The aim is to find the biaxial strain in the (11-20) plane that brings the volume per atom of MoSiC2 (P3m1) to 11.709 Å³ within 0.040 Å³, using PET-MAD-S 1.6 calculations performed in UPET. The available runs are restricted to the settings 0, +1.5, +3 and +4.5 %.

The first run, at 0 %, gives 11.504 Å³. It is known that stretching a crystal usually gives it more volume. With the present value too low, the appropriate next setting is +3 %, and it gives 11.980 Å³. From the last two runs, a linear estimate puts the target at approximately +1.3 %. The next run is therefore at +1.5 %, the nearest setting available, and gives 11.730 Å³. This meets the target within the tolerance, and the search is concluded.